Which of 12 films that contain indium has an ionisation energy of 4.5 eV, within 0.1 eV? The ionisation energy is calculated with PBE in VASP 6.6.1, one candidate at a time. Earlier calculations give the following values of band gap for the candidates.

\begin{tabular}{lrrr}
\hline
candidate & crystal structure & film & band gap (eV) \\
\hline
Sc3InN4(11-20) & R-3m & 6.5 Å & 0.98 \\
InAlN2(110) & I-42d & 8.4 Å & 0.85 \\
AlGaInN3(100) & – & 10 Å, Ga at the surface & 1.03 \\
ScInS3(010) & Cm & 7.6 Å & 1.51 \\
ScIn3O6(0001) & – & 10 Å, Sc at the surface & 1.93 \\
YSc3Al2In3N9(010) & – & 7 Å, Al at the surface & 0.76 \\
In5Sb2As3(100) & Imm2 & 9.0 Å & 0.74 \\
Al2GaInP4(010) & Cm & 9.9 Å & 1.13 \\
InCuSe2(11-20) & R3m & 8.3 Å & 0.27 \\
Sc2AlIn2N5(010) & Imm2 & 9.2 Å & 0.98 \\
Ga4InSb5(11-20) & R3m & 8.9 Å & 0.55 \\
InBPN(11-20) & R3m & 6.8 Å & 0.55 \\
\hline
\end{tabular}

Among films that contain indium, earlier results show a common trend: the larger the band gap, the higher the ionisation energy, in most cases. This trend directs the search.

We start with ScIn3O6(0001), which gives 6.4 eV. The last value is too high. Choosing a smaller band gap leads to InAlN2(110), with a band gap of 0.85 eV, which gives 5.2 eV. Since the value exceeds the target, we turn to a crystal with a smaller band gap, Ga4InSb5(11-20) (0.55 eV). Its result is 4.5 eV. With a result this close to 4.5 eV, this crystal is the one looked for, and the search is complete.